Runs with PBEsol in the unnamed code are used to find the compressive stress along x at which CuCrO2 (R-3m) has a band gap of 0.83 eV, to within 0.01 eV. Calculations are available only at the following settings: -5, 0, 2 and 3 GPa.

At 2 GPa, the first run yields 0.87 eV.

The value is too high. As a single run gives no direction, a second is made at 3 GPa, giving 0.83 eV.

That is close enough to 0.83 eV, and no further runs are made. In total two runs were needed.